Which pressure gives Ca5Se4O (I4/mmm) a lattice parameter a of 4.017 Å, to within 0.008 Å? PBEsol runs in Quantum ESPRESSO 7.5 settle this. Only the settings 0, 2, 4 and 8 GPa are available for runs.

A first run at 0 GPa yields 4.067 Å. 4 GPa is chosen next, because the value is too high and pressure usually shortens the lattice parameters. It gives 3.978 Å.

Drawing a straight line through the last two results puts the target near 2.2 GPa. The run at 2 GPa, the nearest setting, gives 4.019 Å. This lies within the tolerance of the target, so no further run is needed. Total: three runs.